For Si2GeSn (P3m1), the task is to tune the thickness of a hydrogen-capped film with (11-20) faces until the minimum direct gap is 1.7 eV to within 0.1 eV. The calculations were done with PBE in CP2K. We can only run at 4.1, 6.2, 8.2 and 10.3 Å, which means the closest match among those is the best we can report.

First run: 10.3 Å, giving 1.4 eV.

Since the first run used an extreme setting and its value was too low, the search can only move one way from there. The next run, with 6.2 Å, gave 2.4 eV.

The results at 6.2 Å and 10.3 Å bracket the target. Running at 8.2 Å, between the two, gives 1.7 eV.

That sits within the tolerance of the target, so no further runs are needed. Total: three runs.